Dependence of the transverse strain of BN (R3m) on strain along [11-20] under uniaxial stress

At which strain along [11-20] under uniaxial stress does the transverse strain of BN (R3m) reach 0.113 %, within 0.030 %? LDA calculations in Quantum ESPRESSO are used to find out. Runs are available only at -2, -1, +1 and +2 %.

At -2 %, the starting point, the result is 0.254 %.

The last result is too high. Given that a crystal that is stretched in one direction usually shrinks across it, the search continues with -1 %. The result there is 0.130 %.

The value falls inside the tolerance, and the search ends here.